## Adjusting strain along [100] under uniaxial stress to reach a given volume per atom in Si2GeC (P-4m2)

For Si2GeC (P-4m2), the strain along [100] under uniaxial stress giving a volume per atom of 14.911 Å³, within 0.010 Å³, is located through PET-MAD-S 1.6 calculations in UPET. Only the following settings are available for runs: -3, -2, -1 and 0 %.

A first calculation at 0 % yields 14.948 Å³. The value is too high. Since stretching a crystal usually gives it more volume, the next run uses −2 %, which gives 14.815 Å³.

The last two runs, joined by a straight line, meet the target at roughly −0.6 %. The next run is at −1 %: 14.884 Å³. Look at −1 % and 0 %. No other setting lies between them. The target of 14.911 Å³ falls between their results. But both results miss the tolerance. So the search ends with −1 % as the closest, at 14.884 Å³. Drawing a straight line between the two results gives about −0.6 %.